This search fixes the share of Ta replaced by V for which TaC (rock salt) reaches a density of 8.4 g/cm³, give or take 0.4 g/cm³. Calculations: BEEF-vdW, VASP 6.6.1. The setup allows runs at 0, 25, 50, 75 and 100 % and at no other settings.

At 50 % the calculation returns 10.3 g/cm³. Above target, direction unknown. Second run at 75 %: 8.2 g/cm³.

This is within the tolerance, so the search stops here. We interpolate between runs and find that exactly 8.4 g/cm³ corresponds to about 72.6 %.